# On the biaxial strain in the (001) plane required for a specified mean nearest-neighbour distance in Cs4CdPb3Br12 (Im-3m)

The question considered here is which biaxial strain in the (001) plane brings the mean nearest-neighbour distance of Cs4CdPb3Br12 (Im-3m) to 3.1147 Å, to within 0.0030 Å. It is answered by calculations in VASP with PBEsol. Runs were possible at -1.2, 0, +1.2 and +2.4 % only, and the discussion below is confined to these settings.

The first calculation, at -1.2 %, gives 3.0613 Å.
At +1.2 %, the calculation gives 3.1019 Å. This setting was selected because the preceding value was too low and because stretching a crystal usually moves its atoms apart.
Drawing a straight line through the two most recent results, the target would be met at approximately +2.0 %. The calculation is therefore made at +2.4 %, the nearest available setting, and gives 3.1156 Å.
The result agrees with the target of 3.1147 Å to within the tolerance, so no further runs are required.